Finding the share of Si replaced by Sn that gives SiC (zinc blende) a chosen mean nearest-neighbour distance

We want the share of Si replaced by Sn at which SiC (zinc blende) has a mean nearest-neighbour distance of 1.8845 Å, with a tolerance of 0.0100 Å. Each run is a PBEsol calculation in VASP. For this question, the set of allowed settings is fixed: 0, 25, 50, 75 and 100 %.

We start at 25 %. The result is 1.9386 Å. Too high. A single run does not say which way to change the setting, so the next run is at 75 %. It gives 2.0181 Å. That step was in the wrong direction. A run at 0 %, on the other side, gives 1.8876 Å. No further runs are needed, because this value is within the tolerance. In total, the search took three runs.